At what pressure does the change in volume per atom of Ti4CN3 (Pm-3m) reach -3.702 %, to within 0.100 %? We answer this with calculations using PET-MAD-S 1.6 in UPET 0.3.1. We can carry out runs at 2.5, 5, 7.5 and 10 GPa and at no other settings.

The first run, at 5 GPa, gives -1.911 %.

Too high, then. One point says nothing about direction, so we add a run at 7.5 GPa and obtain -2.820 %.

Drawing a straight line through the last two results, we expect the target at roughly 9.9 GPa. We run at 10 GPa, the closest available setting, and obtain -3.708 %.

This is within the tolerance, and the search ends here after three runs.